**Search over biaxial strain in the (100) plane for a target maximum zone-centre phonon frequency without LO shift of SiO2 (rutile)**

For SiO2 (rutile), I searched for the biaxial strain in the (100) plane that brings the maximum zone-centre phonon frequency without LO shift to 919.1 cm⁻¹ ± 2.0 cm⁻¹. All runs used PBEsol in Quantum ESPRESSO 7.5. The available settings are limited to -2, -1, 0, +1 and +2 %, and I have no runs at any other value.

I began with a run at -1 %, which gave 937.1 cm⁻¹.

The value is above the target. To find the direction, I tried 0 %, which gave 926.6 cm⁻¹.

The linear estimate from the two latest runs is +0.7 %. Taking the nearest setting, +1 %, I obtained 914.3 cm⁻¹.

I found no setting that gives 919.1 cm⁻¹ within the tolerance. The settings 0 % and +1 % are adjacent, and their results lie on either side of the target without reaching it. Of the two, +1 % comes closest with 914.3 cm⁻¹. Interpolating linearly, the target would be reached at about +0.6 %.